This page records a search for the biaxial strain in the (110) plane that brings the density of ZnSnP2 (I-42d) to 4.40 g/cm³ (tolerance 0.01 g/cm³), using r2SCAN in VASP. The only settings available for runs are 0, +1, +2 and +3 %.

Starting at +3 %, I get 4.33 g/cm³. The result so far is too low. Since stretching a crystal usually lowers its density, I moved to +2 %, which gives 4.40 g/cm³. The target of 4.40 g/cm³ is met within the tolerance, and the search stops.